Finding the biaxial strain in the (001) plane at which ZrSnPb2O6 (Pmm2) reaches a wanted minimum direct gap

Using the unnamed code with HSE06, we search for the biaxial strain in the (001) plane at which the minimum direct gap of ZrSnPb2O6 (Pmm2) equals 3.92 eV, allowing 0.01 eV. Runs can be performed at -1, 0, +1 and +2 %, but not at any intermediate setting.

The first calculation, at 0 %, yields 3.96 eV.

That is above the target. A second run, at +1 %, gives 3.92 eV and shows the direction.

This is within the tolerance, so the search ends here after two runs.